The biaxial strain in the (0001) plane is sought at which Sn3Se2S4 (P3m1) has a band gap of 0.47 eV, with a tolerance of 0.02 eV. Calculations with PBE+D3(BJ) in GPAW decide the question. Runs can be performed at 0, +1.2, +2.4 and +3.6 %, and at no other setting.

A first calculation at +2.4 % returns 0.67 eV. The value is above the target. To find which way the setting must move, a second run is made at +1.2 %, which gives 0.79 eV. Assuming a straight line through the last two results, the target lies near +4.4 %. The run is made at the closest available setting, +3.6 %, and gives 0.46 eV. The tolerance is met, and no further runs are needed. The search took three runs.